I search 13 films with (110) faces for an electron affinity of 1.559 eV, allowing 0.100 eV. One candidate at a time, I compute the electron affinity with PBEsol in Quantum ESPRESSO. For each candidate I already know the band gap from earlier calculations:

| candidate | crystal structure | film | band gap (eV) |
|---|---|---|---|
| Sc2InN3(110) | I4/mmm | 4.5 Å | 1.04 |
| MgV2O6(110) | C2/m | 6.5 Å | 2.57 |
| NaI(110) | rock salt | 11.3 Å | 3.17 |
| BeTe(110) | – | 12 Å, Te at the surface | 1.59 |
| BaCaTe2(110) | – | 10 Å, Ca at the surface | 1.50 |
| GaAlN2(110) | P4/mmm | 16.6 Å | 0.82 |
| ScAsO4(110) | I4_1/amd | 7.1 Å | 3.18 |
| Hg2SeS(110) | Pmc2_1 | 7.4 Å | 0.57 |
| Cs2SiF6(110) | Fm-3m | 9.4 Å | 6.52 |
| CdO(110) | – | 9 Å, Cd at the surface | 0.49 |
| ZnBe3O4(110) | Amm2 | 3.9 Å | 3.49 |
| Ga2BiSb(110) | – | 9 Å, Bi at the surface | 0.27 |
| LaSO(110) | Cmce | 10.7 Å | 1.74 |

I choose using a trend from earlier results for films with (110) faces: where the band gap is larger, the electron affinity is mostly smaller.

I start with CdO(110), whose electron affinity comes out as 5.254 eV.

To bring the value down I need a larger band gap, so I calculate Cs2SiF6(110) (6.52 eV) and find 1.370 eV.

The result is below the target. Next I try ZnBe3O4(110), whose band gap is smaller (3.49 eV), and obtain 3.082 eV.

After three runs, the results and the rule that guided the search place the wanted crystal at a band gap between 3.49 eV and 6.52 eV. None of the candidates I have not yet tried has a band gap in that range, so the search ends without a match. The closest result I obtained was that of Cs2SiF6(110), at 1.370 eV.